Effective hole mass of Li5PS4Cl2 (Amm2) as a function of strain along [010] under uniaxial stress

At which strain along [010] under uniaxial stress does the effective hole mass of Li5PS4Cl2 (Amm2) reach 1.32 mₑ, within 0.02 mₑ? We answer this with PBEsol calculations in GPAW. The calculations can be run at -4.5, -3, -1.5 and 0 % and at no other settings.

Starting at 0 %, the result is 1.36 mₑ.
-3 % is tried next and gives 1.14 mₑ. It was the only direction left, because the first run used an extreme setting and its value was too high.
The target lies between the results at -3 % and 0 %, so the next run is at -1.5 %. It gives 1.24 mₑ.
The closest result is 1.36 mₑ for 0 %, which is still outside the tolerance. Its neighbour setting gives a result on the other side of 1.32 mₑ, so the target lies between -1.5 % and 0 %. A straight line through both results crosses the target at about -0.5 %.